This entry records a search over biaxial strain in the (001) plane for TaIr3 (Cu3Au type). The target is a volume per atom of 15.03 Å³, within 0.02 Å³, and each run is an r2SCAN calculation in VASP 6.6.1. The available runs cover 0, +0.75, +1.5 and +2.25 % and nothing in between.

My first calculation is at 0 %. It gives 14.89 Å³. With the value too low, I used what is known from physics: stretching a crystal usually gives it more volume. That pointed me to +0.75 %, and the run gave 15.02 Å³. This lies close enough to the target of 15.03 Å³, and I stopped after two runs.